The task is to find the biaxial strain in the (001) plane that puts the volume per atom of Mg3ZnO4 (Pm-3m) at 9.80 Å³, with a tolerance of 0.02 Å³. We calculate with PET-OMat-S, using UPET. The available settings are -1, 0, +1 and +2 %. There are no runs at any other setting.

The first run is at +2 % and gives 10.03 Å³.

Current value: too high. The physics says that stretching a crystal usually gives it more volume, so the next setting is 0 %, and it yields 9.79 Å³.

Inside the tolerance. The search finishes after two runs.

Between the runs, interpolation puts exactly 9.80 Å³ at roughly +0.08 %.